**Which of the crystals that contain bismuth has the wanted formation energy**

Among 16 crystals that contain bismuth, one with a formation energy of -0.7554 eV/atom is wanted. Results within 0.0300 eV/atom count as a match. The formation energy comes from PBE+D3(BJ) calculations in Quantum ESPRESSO, done for one candidate after another.

The following table gives the mean atomic mass of each candidate, which is already known.

```
candidate            mean atomic mass (u)
InBi3Te3 (R3m)                        161
PbBi6S10 (R-3m)                       105
In2CuBi2 (I4mm)                       142
BiSb3Te6 (C2/m)                       134
Bi2Sb2Te2Se3S (R3m)                   119
Bi4S3O3 (C2)                           98
Bi2TeSe (P3m1)                        156
BiSbTe (P3m1)                         153
Bi4Te2Se3S (C2/m)                     136
Bi3SbTe6 (Cm)                         151
Bi6TeSe5 (P3m1)                       148
BiSbSe3 (R3m)                         114
BiSbI6 (P312)                         137
HgBiO2 (P6_3/mmc)                     110
Bi2I5Br (Cm)                          142
BiSb3Te6 (R3m)                        134
```

We use a trend to guide the search. For crystals that contain bismuth, earlier results link a higher mean atomic mass to a higher formation energy in most cases. The first candidate is BiSb3Te6 (R3m). Its formation energy comes out as -0.1523 eV/atom. This is too high. The next choice is Bi4S3O3, which has a lower mean atomic mass of 98 u. Its result is -0.7541 eV/atom. The target of -0.7554 eV/atom is met within the tolerance. The search over crystals took two runs.